### Which of the crystals that contain aluminium had the wanted mean nearest-neighbour distance

To find which of 12 crystals that contain aluminium reached a mean nearest-neighbour distance of 1.6063 Å, within 0.0300 Å, candidates were calculated singly with r2SCAN+D3(BJ) in the unnamed code. The table gives the mean atomic mass of each candidate, known in advance.

| candidate | structure | mean atomic mass (u) |
|---|---|---|
| AlGa2Tl3TeSe5 | Cm | 108.5 |
| AlB5PN5 | P3m1 | 15.2 |
| AlGa7P8 | P-4m2 | 47.7 |
| AlGaAsP | Cm | 50.7 |
| HfAl2 | P6_3/mmc | 77.5 |
| Al4GaSb5 | R3m | 78.6 |
| AlAuO2 | P4/mmm | 64.0 |
| ScAlN2 | P4/mmm | 25.0 |
| Al4PN3 | P3m1 | 22.6 |
| YSc2AlN4 | I4/mmm | 32.7 |
| AlCuS2 | I-42d | 38.7 |
| AlGa3InSb5 | R3m | 96.0 |

For crystals that contain aluminium, earlier results suggested that a higher mean atomic mass usually meant a larger mean nearest-neighbour distance, so the search followed that lead.

The calculation for Al4PN3, the first candidate, gave 1.9748 Å.

Since the value was above the target, AlB5PN5 was tried next, with a lower mean atomic mass of 15.2 u. The result was 1.6218 Å.

With that result, the search had found its crystal after two runs.